Progress on matching a set minimum direct gap among crystals that contain phosphorus

We set out to find which of 11 crystals that contain phosphorus has a minimum direct gap of 2.16 eV, within 0.10 eV, calculating the minimum direct gap with SCAN in VASP for one candidate at a time. The structures used here were relaxed beforehand with PBE.

The table below gives the mean atomic mass of each candidate, which was known before the search began.

| candidate | structure | mean atomic mass (u) |
|---|---|---|
| MgGeP2 | I-42d | 40 |
| AlIn3AsP3 | Pm | 67 |
| Al3Ga2AsP4 | R3m | 42 |
| Al5Sb4P | R3m | 65 |
| Al2In4AsP5 | Pm | 62 |
| Al3AsP2 | P3m1 | 36 |
| Au2AsPO8 | C2 | 52 |
| GaPO4 | P3_121 | 27 |
| Al2Ga2AsP3 | R3m | 45 |
| CaGa2P2 | R-3m | 48 |
| BP | zinc blende | 21 |

Among crystals that contain phosphorus, a higher mean atomic mass has generally gone together with a smaller minimum direct gap in earlier results, so the search was steered accordingly.

1. The search opened with AlIn3AsP3, which gave 1.15 eV.
2. With the value below the target, we moved to Au2AsPO8, whose mean atomic mass of 52 u is lower, and found 2.21 eV.

That matches the target of 2.16 eV, and the search was complete.